# Maximum zone-centre phonon frequency without LO shift of BaAl4 (I4/mmm) as a function of biaxial strain in the (001) plane

For BaAl4 (I4/mmm), the biaxial strain in the (001) plane is sought at which the maximum zone-centre phonon frequency without LO shift equals 324.13 cm⁻¹, within 0.10 cm⁻¹. Calculations with PET-OMAD-S, carried out in UPET, provide the answer. It should be understood that results can be obtained solely at -1.5, -0.75, 0, +0.75 and +1.5 %.

At 0 %, the starting point, the result is 323.68 cm⁻¹.

This is too low. Since a single run does not show in which direction to proceed, a second run is made at +1.5 %. It gives 312.74 cm⁻¹.

The last step went in the wrong direction, so the next run is made on the other side, at -0.75 %. It gives 323.79 cm⁻¹.

Proceeding further in the same direction, the next run is made at -1.5 %. It gives 324.08 cm⁻¹.

The deviation from the target is within the tolerance, and the search ends here.